### Which of the crystals of space group P-3m1 has the wanted effective hole mass

We're looking among 8 crystals of space group P-3m1 for one with an effective hole mass of 1.09 mₑ, give or take 0.03 mₑ. Each candidate is calculated with PW91 in FLEUR, one after the other. Before these calculations, the crystal structures had already been relaxed with PBEsol.

From earlier calculations, we already know the band gap of each candidate:

```
candidate  band gap (eV)
KTlCl2               3.7
KTlI2                2.9
LuScGa2O6            2.7
YGaN2                0.4
MgAl2C2              1.8
YInN2                0.8
La2SO2               3.1
KTlBr2               3.2
```

The choice is guided by earlier results for crystals of space group P-3m1, in which a larger band gap mostly came with a larger effective hole mass.

For the first run we take KTlCl2 and get 1.23 mₑ.

The value is above the target, so we move to KTlBr2, with its smaller band gap of 3.2 eV. It gives 1.06 mₑ.

This result falls within the tolerance, which makes this crystal the one being looked for.